Using CP2K with optB88-vdW, 13 crystals that contain indium are screened one at a time for a longitudinal speed of sound of 4.22 km/s, within 0.09 km/s. The mean atomic mass of every candidate is already known and is listed below.

```
candidate              mean atomic mass (u)
AlInAsP (P3m1)                        61.92
InNi (CsCl type)                      86.76
InAlN2 (P3m1)                         42.45
AlIn2Sb2As (I-4m2)                    95.84
InCuTe2 (I-42d)                      108.39
AlInSbAs (P3m1)                       84.62
InN (rock salt)                       64.41
In2SbAs (R3m)                        106.58
InBSb2 (R3m)                          92.29
AlIn2Sb2P (I-4m2)                     88.52
AlGaInSb3 (P3m1)                      96.13
LiInSi (half-Heusler)                 49.95
AlGaInAs3 (P3m1)                      72.72
```

Within crystals that contain indium, the mean atomic mass and the longitudinal speed of sound have tended to move in opposite directions: those with a higher mean atomic mass mostly have a lower longitudinal speed of sound. This informs the choice.

Run 1: LiInSi, with 5.01 km/s. The value is above target. A higher mean atomic mass should help, so InN (mean atomic mass 64.41 u) was run next and gives 5.92 km/s. Contrary to the trend, InN moves the result away from the target. The search proceeds with mean atomic mass as a rough guide only. Next, AlIn2Sb2As, picked for its higher mean atomic mass of 95.84 u because the last value was too high. It returns 3.88 km/s. Drawing a straight line through the last two points places the target near a mean atomic mass of 90.60 u. InBSb2 (92.29 u) is nearest among those left and gives 3.72 km/s. The result for InBSb2 moved away from the target, against the rule of thumb, so mean atomic mass is not all that counts. The search continues. Next, AlInSbAs, picked for its lower mean atomic mass of 84.62 u because the last value was too low. It returns 4.17 km/s. The crystal meets the requirement, so no further candidates are checked. Total: five runs.